Finding a crystal with a wanted transverse speed of sound among crystals of space group P2_1/m

Sought: a crystal among 11 crystals of space group P2_1/m with a transverse speed of sound of 2.3 km/s, to within 0.1 km/s. Calculations use PET-MAD-S 1.6 in UPET, one candidate after another. Each candidate's volume per atom is known from earlier calculations and appears in the following table.

```
candidate     volume per atom (Å³)
Sb2Te2S                      32.05
SrSeO3                       15.32
PdPtSi2                      14.96
PbSeO3                       15.95
Zr2HfN3                      12.00
Ba2Cd2BiAsF2                 25.14
In6Se7                       26.26
Al2AsP                       22.45
Ti2AlCu                      15.19
Hf2SiSn                      19.72
TiPdSi2                      14.93
```

For crystals of space group P2_1/m, earlier results show that the transverse speed of sound is mostly lower when the volume per atom is larger, so the next candidate is chosen with that in mind.

Sb2Te2S comes first. Its transverse speed of sound is 1.5 km/s. Too low, so the search moves to a smaller volume per atom. In6Se7, at 26.26 Å³, gives 1.8 km/s. A linear estimate puts the target near a volume per atom of 16.61 Å³, so PbSeO3, the nearest remaining at 15.95 Å³, comes next. The result is 1.4 km/s. Contrary to the rule of thumb, PbSeO3 lands further from the target. Volume per atom alone does not decide the outcome, and the search continues. Since the value is too low, Zr2HfN3 follows, with its smaller volume per atom of 12.00 Å³. The result is 3.7 km/s. The last two results, joined by a straight line, suggest a volume per atom of about 14.40 Å³. Among the remaining crystals, TiPdSi2 at 14.93 Å³ is closest. It gives 2.3 km/s. Its result matches the target of 2.3 km/s within the tolerance, and the search stops after five runs.